Adjusting the biaxial strain in its plane to set the work function of VCrCl6 (single layer)

Calculations with PBEsol in SIESTA were made to find at which biaxial strain in its plane the work function of VCrCl6 (single layer) would come to 5.76 eV, with a tolerance of 0.01 eV. Calculations could be performed at 0, +0.75, +1.5 and +3 %, and at these settings alone.

At +1.5 %, the first calculation yielded 5.72 eV. As the result lay below the target and the direction was not yet known, a second run was made at 0 %. This gave 5.67 eV. The last two runs, joined by a straight line, pointed to about +2.70 %. The next run was therefore made at +3 %, the nearest setting available, and gave 5.76 eV. Since the value was within the tolerance, the search concluded, having required three runs in all.